### Screening crystals that contain scandium for a target band gap

We look among 11 crystals that contain scandium for one with a band gap of 3.03 eV, within 0.10 eV. Each candidate is calculated separately with PBEsol+U in SIESTA. We did not relax the structures again, since they had already been relaxed with PBEsol.

As a guide we use the mean atomic mass, known for all candidates and listed below.

| candidate | structure | mean atomic mass (u) |
|---|---|---|
| ScGa3Cu4O8 | P-3m1 | 40 |
| ScIn2Cu3O6 | C2/m | 47 |
| YScAl2O6 | I-42m | 28 |
| Sc3PO7 | R3m | 25 |
| ScNbO4 | P2_1 | 34 |
| ScGaCu2O4 | C2/m | 38 |
| ScAlCu2O4 | C2/m | 33 |
| ScInCu2O4 | C2/m | 44 |
| ScFeBi2O6 | R3 | 61 |
| ScCrFeCoO6 | R3 | 31 |
| KScTi2O6 | Pmm2 | 28 |

Earlier results for crystals that contain scandium show that those with a higher mean atomic mass mostly have a smaller band gap. We use this to decide which candidate to try next.

The first candidate is ScGaCu2O4, and its band gap comes out as 1.55 eV.

With the value too low, the next choice is Sc3PO7, which has a lower mean atomic mass of 25 u and gives 4.61 eV.

The value exceeds the target. Next is ScNbO4, with a higher mean atomic mass, namely 34 u. The calculation gives 2.62 eV.

The result is below target, so ScCrFeCoO6, with a lower mean atomic mass of 31 u, is next. It gives 0.00 eV.

Against the expected trend, ScCrFeCoO6 takes us further from the target. The mean atomic mass alone does not decide the outcome, and we go on. As the value falls short of the target, the next candidate is chosen with a lower mean atomic mass. This is YScAl2O6 (28 u), which yields 2.99 eV.

This crystal matches the target of 3.03 eV, and the search ends after five runs.